## Biaxial strain in the (001) plane required for a target band gap in TaNbO5 (P2_1/m)

This record addresses the following question: at which biaxial strain in the (001) plane does the band gap of TaNbO5 (P2_1/m) reach 4.32 eV, within 0.02 eV? The answer is determined by calculations with PBE0@PBE in GPAW. Structural relaxation was carried out separately, with PBEsol, before the properties were computed. The search is restricted to the computed settings, namely -4.5, -3, -1.5 and 0 %.

The first run, at 0 %, gives 4.70 eV. A value that is too high at the outermost setting leaves only one direction open. This was the outcome of the first run, and the search continued with -1.5 %, which gave 4.58 eV.

From the last two points, a linear estimate puts the target at roughly -4.7 %. The nearest setting is -4.5 %, where the result is 4.27 eV. With the target enclosed by the runs at -4.5 % and -1.5 %, the next calculation is at -3 %, which gives 4.32 eV. The result is close enough to 4.32 eV, so no further runs are needed. The search took four runs.